Runs with r2SCAN in VASP determine at which biaxial strain in the (001) plane the strain normal to the plane of ZrHfPb2O6 (Pmm2) equals 2.62 %, within 0.20 %. Our setup supports runs at -2, -1, +1 and +2 % only.

Starting at +2 %, the calculation gives −1.62 %. The value so far is too low. Since a crystal that is stretched in a plane usually gets thinner across it, the search moves to +1 %, which gives −0.89 %. Since the last step did not go far enough, the next run lies beyond it, at −1 %, and gives 1.13 %. A linear estimate from the last two runs puts the target near −2.5 %. We run at −2 %, the closest available setting, and obtain 2.62 %. The result matches the target of 2.62 % within the tolerance, and the search stops after four runs.

For reference, the following table lists the runs described above in chronological order.

| strain (%) | normal strain (%) |
|---|---|
| 2 | −1.62 |
| 1 | −0.89 |
| −1 | 1.13 |
| −2 | 2.62 |